# Search among crystals of space group P-3m1 for a given density

This section looks among 9 crystals of space group P-3m1 for one whose density lies within 0.30 g/cm³ of 11.79 g/cm³. Each candidate was calculated in turn with PBE in VASP.

For all candidates the mean atomic mass is known beforehand, as shown here.

\begin{tabular}{lr}
\hline
candidate & mean atomic mass (u) \\
\hline
Hg2S3 & 99.5 \\
Al2Cu3 & 48.9 \\
NaAg2I3 & 103.2 \\
Li3ZrN2 & 23.3 \\
YHf2O2 & 95.6 \\
Ti3C & 38.9 \\
AlGa5N6 & 38.3 \\
Re2Sb3 & 147.5 \\
Ta2PbO3 & 102.8 \\
\hline
\end{tabular}

The choice was guided by earlier results for crystals of space group P-3m1, in which a higher mean atomic mass mostly came with a higher density.

1. A first calculation for Li3ZrN2 gave 4.28 g/cm³.
2. The value was too low. NaAg2I3 has a higher mean atomic mass (103.2 u) and gave 4.40 g/cm³.
3. This is too low, so I turned to a crystal with a higher mean atomic mass: Re2Sb3, whose mean atomic mass is 147.5 u. It gave 11.77 g/cm³.

With this result inside the tolerance, this crystal is the one sought, found after three runs.